For AlGaIn4As6 (Cm), the task is to locate the pressure that gives a mean nearest-neighbour distance of 2.532 Å, with a tolerance of 0.002 Å. The runs are done with LDA in VASP. The calculations can only be run at the following settings: 0, 1, 2, 3 and 4 GPa.

The search begins at 1 GPa, where the value is 2.517 Å.

As pressure usually brings the atoms closer together, and the present value is too low, the search moves towards 0 GPa. With this setting we obtain 2.531 Å. This agrees with the target within the tolerance, which concludes the search.